## Search of crystals that contain zirconium by formation energy

Among 16 crystals that contain zirconium, which one has a formation energy of -1.59 eV/atom, within 0.09 eV/atom? Calculations with RPBE in VASP check one candidate at a time. Earlier calculations give the mean nearest-neighbour distance of each candidate. The table lists them.

| candidate | structure | mean nearest-neighbour distance (Å) |
|---|---|---|
| ZrHfN2 | P-6m2 | 2.292 |
| ZrTi2VSi2Ge2 | Pmmm | 2.617 |
| ZrTi2VSi2Ge2 | Pmm2 | 2.598 |
| ZrGe | NiAs type | 2.810 |
| ZrTi3Si4 | Pm | 2.532 |
| ZrHfSiGeO8 | I-4 | 1.815 |
| ZrHfGe2O8 | I-4m2 | 1.854 |
| ZrHfGeSnO8 | I-4 | 1.960 |
| ZrN | rock salt | 2.310 |
| ZrHfSn2O6 | P4/mmm | 2.258 |
| ZrHfPb2O6 | P4/mmm | 2.269 |
| BaSrZr2O6 | Pmm2 | 2.255 |
| ZrHfSiGeO8 | I-4m2 | 1.793 |
| ZrTiSi2 | Pmmn | 2.642 |
| Zr2Nb2CN | P4mm | 2.230 |
| ZrHfTiGeO8 | I-4 | 1.899 |

The rule for crystals that contain zirconium is simple. A larger mean nearest-neighbour distance mostly comes with a higher formation energy. So mean nearest-neighbour distance guides the search.

We begin with ZrHfTiGeO8 and get -2.71 eV/atom. The result is below the target. We pick a crystal with a larger mean nearest-neighbour distance. This is ZrHfPb2O6, at 2.269 Å. It gives -2.35 eV/atom. Too low. Next is ZrTi3Si4, whose mean nearest-neighbour distance is larger (2.532 Å). The result is -0.76 eV/atom. The last two results give a straight line. The target lies at a mean nearest-neighbour distance of about 2.395 Å. Of the candidates left, ZrN is closest (2.310 Å). It gives -1.58 eV/atom. This crystal matches the target. The search ends.